### The strain along [100] under uniaxial stress that gives In5SbP4 (I-4m2) a chosen uniaxial stress

Here, PET-MAD-S 1.6+D3(BJ) calculations in UPET 0.3.1 locate the strain along [100] under uniaxial stress that gives In5SbP4 (I-4m2) a uniaxial stress of 0.5 GPa to within 0.2 GPa. Only the settings -2, -1, +1 and +2 % are available for this search.

Starting at −2 %, the calculation gives −1.6 GPa. The value so far is too low. Since more stretching needs more tensile stress, the search moves to +1 %, which gives 0.6 GPa. The value falls within the tolerance of the target, which ends the search.